The aim is to find the strain along [100] under uniaxial stress at which B2PN (Amm2) has a volume per atom of 10.729 Å³, within 0.020 Å³. The volume per atom is calculated with PBE+D3 in SIESTA. The settings at which a run can be performed are -4.5, -3, -1.5 and 0 %, and no intermediate values are available.

A first calculation at -4.5 % gives 10.398 Å³. With the result too low, the search turns to the side indicated by physics: stretching a crystal usually gives it more volume. Accordingly, -1.5 % is run next and returns 10.628 Å³. The last two runs define a straight line that meets the target at about -0.2 %. At 0 %, the nearest setting available, the result is 10.739 Å³. That lies within the tolerance, so no further run is needed. Total: three runs.

The table below lists all runs described above in the order in which they were carried out.

```
strain (%)  volume per atom (Å³)
-4.5                      10.398
-1.5                      10.628
0                         10.739
```